**Crystals that contain sodium: selection by Fermi velocity**

The search covers 9 crystals that contain sodium, with the goal of a Fermi velocity of 1.331 ×10⁵ m/s to within 0.300 ×10⁵ m/s. Candidates are calculated one by one with PBE as implemented in FLEUR MaX-R8.1. The atomic positions and cell shapes were optimized in advance with another method, PBEsol.

The mean atomic mass of each candidate is already known and is listed in the table below.

| candidate | structure | mean atomic mass (u) |
|---|---|---|
| NaMoO2 | R-3m | 38 |
| NaCd | Pmmn | 68 |
| NaAs | P4/mmm | 49 |
| NaRhO2 | R-3m | 39 |
| NaInPtPb | F-43m | 135 |
| NaS | rock salt | 28 |
| NaTiO2 | R-3m | 26 |
| NaVS2 | R-3m | 35 |
| NaNiO2 | R-3m | 28 |

In earlier results for crystals that contain sodium, those with a higher mean atomic mass mostly had a higher Fermi velocity. The search relies on this trend when choosing candidates.

The first calculation is made for NaVS2 and yields 0.808 ×10⁵ m/s.

The result lies below the target, so the search turns to NaRhO2, whose mean atomic mass of 39 u is higher. Its calculated value is 1.508 ×10⁵ m/s.

That result is within the tolerance, so this is the crystal that was sought.